Which of 17 crystals that contain rhenium has a formation energy of −1.9758 eV/atom, within 0.1000 eV/atom? We calculated the formation energy with PBEsol in Quantum ESPRESSO 7.5, one candidate at a time.

Earlier calculations provide the mean nearest-neighbour distance for all candidates, as summarised below.

| candidate | structure | mean nearest-neighbour distance (Å) |
|---|---|---|
| CsRbRe2N4F4 | C2 | 1.99 |
| InAgPdRe | F-43m | 2.78 |
| RuRe | P3m1 | 2.66 |
| Be4GaRe | F-43m | 2.27 |
| V2AlRe | Heusler | 2.60 |
| MgReBiSb | I4/mmm | 2.91 |
| Os7Re | P-6m2 | 2.67 |
| BeReN2 | P6_3/mmc | 1.98 |
| Ca2TiReO6 | Fm-3m | 2.09 |
| BaReO3 | P6_3/mmc | 2.17 |
| Zn4GaRe | F-43m | 2.57 |
| CsReO4 | I4_1/amd | 1.96 |
| GaAuRe2 | P4/mmm | 2.63 |
| NbRe3 | P2/m | 2.66 |
| Ba2ZnReO6 | Fm-3m | 2.13 |
| YRe2GeC | Cmcm | 2.20 |
| ReGe | P2_13 | 2.45 |

Earlier results for crystals that contain rhenium show that those with a larger mean nearest-neighbour distance mostly have a higher formation energy. This trend was used to guide the choice among the candidates.

The calculation for NbRe3, taken first, gives 0.0501 eV/atom. As the result exceeds the target, we turned to a crystal with a smaller mean nearest-neighbour distance, namely Ca2TiReO6 (2.09 Å), which yields −2.6410 eV/atom. Fitting a straight line to the last two points, the target corresponds to a mean nearest-neighbour distance near 2.23 Å. YRe2GeC, at 2.20 Å, is the nearest candidate left and yields −0.3050 eV/atom. Linear estimation from the two most recent results points to a mean nearest-neighbour distance of about 2.12 Å. Among the remaining crystals, Ba2ZnReO6, with 2.13 Å, is closest and gave −2.2499 eV/atom. A straight line through the two most recent results meets the target at a mean nearest-neighbour distance near 2.14 Å. The nearest remaining candidate, BaReO3 with 2.17 Å, gives −2.0057 eV/atom. With the tolerance met, this crystal is identified as the one sought.